Target: a minimum direct gap of 0.821 eV, within 0.100 eV. The candidates are 11 crystals that contain lead. We run HSE06 calculations in VASP, one crystal after another. The crystal structures were relaxed beforehand with rev-vdW-DF2. For all candidates, the mean atomic mass is known in advance:

```
candidate  structure  mean atomic mass (u)
SnPbO2          P4mm                  89.5
SnPbSeS         Amm2                 109.2
Pb2TeSe       P4/mmm                 155.2
Pb4Te2SeS         Pm                 149.4
ZnPbTe2        P-6m2                 131.9
Pb8Se7S         Pmmm                 140.2
SnPbO3          P4mm                  74.8
SnPb3Br8       P-6m2                 115.0
TaInPb2O6       Pmm2                  80.6
GePbPBr       Pmn2_1                  97.7
NbInPb2O6       Pmm2                  71.8
```

The choice is guided by earlier results for crystals that contain lead. They show that a higher mean atomic mass mostly comes with a smaller minimum direct gap. We start with GePbPBr. The result is 1.528 eV. The result is above the target. The next candidate should have a higher mean atomic mass. We take SnPb3Br8, whose mean atomic mass is 115.0 u, and get 3.361 eV. Against expectation, SnPb3Br8 lands further from the target. Other factors besides the mean atomic mass play a role. Since the value is too high, we look for a higher mean atomic mass. Pb2TeSe has 155.2 u. It gives 0.584 eV. A straight line through the last two points hits the target near a mean atomic mass of 151.8 u. The best remaining match is Pb4Te2SeS, at 149.4 u. Its result is 0.865 eV. This is the crystal the search was after. It took four runs to find it.